**Finding the right pressure for a chosen lattice parameter a in Y2Al5BN8 (P3m1)**

We want the pressure at which Y2Al5BN8 (P3m1) has a lattice parameter a of 3.2321 Å, to within 0.0050 Å, and we find it with PET-OMat-S calculations in UPET. The choice is limited to the settings that can actually be calculated, namely 0, 3, 6 and 9 GPa.

A first calculation at 3 GPa yields 3.2187 Å. The value so far is too low. Since pressure usually shortens the lattice parameters, the next setting to try is 0 GPa, which gives 3.2417 Å. No setting hits the target. The target of 3.2321 Å lies between the results for 0 GPa and 3 GPa, two neighbouring settings, yet neither comes within the tolerance. The closest is 0 GPa, at 3.2417 Å. A straight line between the two results would reach the target at about 1.3 GPa.